Finding the share of Zn replaced by Mg that gives ZnSe (wurtzite) a chosen Poisson's ratio

We look for the share of Zn replaced by Mg that brings the Poisson's ratio of ZnSe (wurtzite) to 0.334, within 0.004, using PET-OMAD-S calculations in UPET. Runs are possible only at the following settings: 0, 25, 50, 75 and 100 %.

First run: 50 %, giving 0.345. Too high. With one run the direction is unknown, so a second run is made at 100 %. It gives 0.393. Wrong direction. Going to the other side, to 0 %, gives 0.303. By a straight line through the last two points, the target lies at about 34 %. 25 % is nearest and gives 0.327. No setting meets the target. 25 % and 50 % are neighbours whose results bracket 0.334, but neither lies within the tolerance. The closer is 25 %, with 0.327. A straight line between the two reaches 0.334 at about 35 %.